Mean nearest-neighbour distance among crystals that contain copper

Which of 11 crystals that contain copper has a mean nearest-neighbour distance of 2.70 Å, within 0.02 Å? The mean nearest-neighbour distance is calculated with PET-OMat-S in UPET, one candidate at a time.

The mean atomic mass of each candidate, known beforehand, is listed here.

| candidate | structure | mean atomic mass (u) |
|---|---|---|
| In5Ni6Cu | Pmm2 | 82.48 |
| ZrAlCu2 | Heusler | 61.32 |
| TiCuMo | P4/nmm | 69.12 |
| ZnCu2GeS4 | I-42m | 49.17 |
| Cu3Pt2 | R-3m | 116.16 |
| CuAuSnBi | Pmm2 | 147.05 |
| NbFeCo3Cu3 | P-4m2 | 64.52 |
| Co3CuAg2 | P3m1 | 76.01 |
| AlIn3Cu4O8 | P2/m | 47.10 |
| MgCu2SiS4 | Pmn2_1 | 38.47 |
| Ni2Cu | CdI2 type | 60.31 |

Among crystals that contain copper, a higher mean atomic mass has mostly gone with a larger mean nearest-neighbour distance in earlier results, and the search uses this as a guide.

For TiCuMo, the first candidate, the mean nearest-neighbour distance comes out at 2.64 Å. That is too low, so a crystal with a higher mean atomic mass comes next: Co3CuAg2, with a mean atomic mass of 76.01 u. It gives 2.56 Å. The result for Co3CuAg2 departs from the expected trend, which shows that the mean atomic mass is only a rough guide. The search proceeds. Since the value is below the target, the next candidate has a higher mean atomic mass: In5Ni6Cu at 82.48 u, giving 2.56 Å. Below target, so the search moves to Cu3Pt2, with a higher mean atomic mass (116.16 u), and obtains 2.58 Å. To bring the value up, CuAuSnBi is chosen for its higher mean atomic mass of 147.05 u. It yields 2.71 Å. This crystal fits the requirement within the tolerance, which completes the search after five runs.